Task: find the biaxial strain in the (010) plane that gave ZrTiO4 (Pc) a density of 5.37 g/cm³, to within 0.01 g/cm³. The calculations were done with LDA in Quantum ESPRESSO. The available settings were -3.6, -2.4, -1.2 and 0 %, and no calculations were made between or beyond them.

We began at 0 % and obtained 5.31 g/cm³. Given a value that was too low, and given that stretching a crystal usually lowers its density, the search moved to -1.2 %. The calculation returned 5.37 g/cm³. This fell within the tolerance, so the search was complete after two runs.